The aim is to find the biaxial strain in the (001) plane at which SiGe (zinc blende) reaches a mean nearest-neighbour distance of 2.404 Å, to within 0.001 Å. We use PBEsol calculations, run in the unnamed plane-wave code. The settings we can compute are limited to -1, -0.5, 0, +0.5 and +1 %.

To begin with, we calculate at 0 % and get 2.399 Å. So far the result is too low. We know that stretching a crystal usually moves its atoms apart, and that points the search toward +1 %. The run with +1 % gave 2.409 Å. From a straight line through the two latest points, the target should lie near +0.50 %. At +0.5 %, the nearest available setting, we get 2.404 Å. That is inside the tolerance for a target of 2.404 Å, so we stop after three runs.